For Ga2PN (P4/mmm), we search for the biaxial strain in the (001) plane that gives an in-plane stress of -3.8 GPa within 0.6 GPa. The runs use rev-vdW-DF2 in VASP. Calculations are available only at -2.4, -1.2, +1.2 and +2.4 %.

A first run at +1.2 % yields 2.8 GPa. The current result is too high. It is known that more stretching needs more tensile stress. The search therefore moves to -2.4 %, which gives -7.4 GPa. A linear estimate from the last two runs gives about -1.1 %. We run at -1.2 %, the closest setting, and obtain -3.5 GPa. This meets the target of -3.8 GPa: at -1.2 %, the value is -3.5 GPa. The search took three runs.